### The volume per atom of crystals that contain copper and the selection of a candidate

We looked for a crystal with a volume per atom of 12.0 Å³, within 0.3 Å³, among 10 crystals that contain copper. Each candidate was calculated in turn with PBE in SIESTA. Already known for all candidates was the mean atomic mass, as shown in the following table.

\begin{tabular}{lr}
\hline
candidate & mean atomic mass (u) \\
\hline
CdCu2SiSe4 (Pmn2\_1) & 72.9 \\
Al4Ni3Cu2Pt (P3m1) & 60.6 \\
Ta2CuRu (I4/mmm) & 131.6 \\
CuAu2 (P-3m1) & 152.5 \\
Cu5AuSn6 (C2/m) & 102.2 \\
InCuAg5Sn (Pmm2) & 104.6 \\
Zn3CuO4 (Pm) & 40.5 \\
Cu2Ru (antifluorite) & 76.1 \\
Ca2Cu3O5 (Immm) & 35.1 \\
MgCu2SiO4 (P-3m1) & 30.4 \\
\hline
\end{tabular}

The selection was guided by earlier results for crystals that contain copper, in which the volume per atom was mostly larger where the mean atomic mass was higher.

1. For Cu5AuSn6, the first candidate, the volume per atom was 20.1 Å³.
2. The value lay above the target. The next candidate therefore had a lower mean atomic mass: MgCu2SiO4, with 30.4 u, which gave 11.1 Å³.
3. A straight line through the two most recent results met the target at a mean atomic mass of about 37.6 u. Since Ca2Cu3O5 came nearest with 35.1 u, it was taken next and gave 11.8 Å³.

This result met the target of 12.0 Å³ within the tolerance, so the crystal sought had been identified after three runs.